At which biaxial strain in the (0001) plane does the mean nearest-neighbour distance of HgTe (P3_221) come to 2.720 Å, within 0.001 Å? This was answered with PBE calculations in the unnamed plane-wave code. Runs were possible only at -2, -1, 0, +1 and +2 %.

The search started at 0 %, which gave 2.731 Å.
The value was above the target. With a single run the direction was unknown, so a second run followed at -1 %, giving 2.736 Å.
A linear estimate from the last two runs put the target near +2.2 %. The run at +2 %, the closest setting available, gave 2.720 Å.
That met the target of 2.720 Å within the tolerance, which closed the search.